Sought: which of 10 gallium-doped crystals has a change in volume per atom of 0.531 %, within 0.100 %. The change in volume per atom is calculated with r2SCAN in VASP, one candidate at a time. Values of distance to the site's neighbours from earlier calculations are given for each candidate in the table below.

```
candidate,crystal structure,defect,mean distance to neighbours (Å)
ReB2,P6_3/mmc,"Ga-doped, cell of 24 atoms",2.02
Co3NiSi8,Pm-3m,"Ga-doped, cell of 24 atoms",2.36
ZnHgS2,P3m1,"Ga-doped, cell of 36 atoms",2.39
AlPd,CsCl type,"Ga-doped, cell of 32 atoms",2.66
MnCo2Si,Heusler,"Ga-doped, cell of 32 atoms",2.47
SiGeSnN4,Imma,"Ga-doped, cell of 28 atoms",2.06
BN,zinc blende,"Ga-doped, cell of 54 atoms",1.79
SiGe2Sn3N8,Imm2,"Ga-doped, cell of 28 atoms",2.11
Si5Ge4Sn3,P3m1,"Ga-doped, cell of 36 atoms",2.45
Zn2SeS,P6_3mc,"Ga-doped, cell of 32 atoms",2.50
```

Previous results for gallium-doped crystals indicate that a larger distance to the site's neighbours mostly comes with a smaller change in volume per atom. Candidates were chosen with this in mind.

A first calculation, for Ga-doped AlPd, gives 0.120 %. Below target, so the next candidate has a smaller distance to the site's neighbours: Ga-doped MnCo2Si at 2.47 Å, giving 0.513 %. With this, a crystal matching the target of 0.531 % is identified. The search ends here.